This brief records a search for the share of Si replaced by Ge that brings the mean nearest-neighbour distance of PdPtSi (P-62m) to 2.50 Å, to within 0.01 Å, using PBEsol as implemented in VASP. The admissible settings are limited to 0, 33.3, 66.7 and 100 %.

A first calculation is made at 66.7 %, with the result 2.48 Å. The value falls short of the target, and one run alone does not indicate the direction of change. A second run at 33.3 % yields 2.47 Å. The last step went the wrong way, so 100 %, on the other side, is tried next. It gives 2.50 Å. The value is sufficiently close to the target of 2.50 Å, and the search is complete after three runs.